Target: a band gap of 5.9 eV for RbCl (rock salt), within 0.1 eV, to be reached by adjusting the share of Cl replaced by I. Runs use PBEsol0 in VASP. Relaxation was done separately, with PBEsol, ahead of these calculations. Runs are possible only at 0, 25, 50, 75 and 100 %.

The first run, at 100 %, gives 5.5 eV.

50 % comes next, because the first run, made at an extreme setting, gave too low a value and left settings on one side only. Result: 5.9 eV. This is within the tolerance, so the search ends.